Here is how I looked for the thickness of a film with (001) faces that brings the work function of ZrSi2 (Cmcm) to 4.41 eV, within 0.01 eV. All runs used PBE in CP2K. For the geometries, I used structures relaxed with PBEsol. Runs are possible at 3.7, 5.5, 7.3 and 9.1 Å and at no setting in between.

At 5.5 Å, the first result was 4.34 eV. The value was below the target, so I added a run at 3.7 Å to see the direction. That gave 4.25 eV.

That went the wrong way, so I tried 9.1 Å, on the other side. It gave 4.40 eV. Since that falls inside the tolerance, no further runs were needed. In total it took three runs.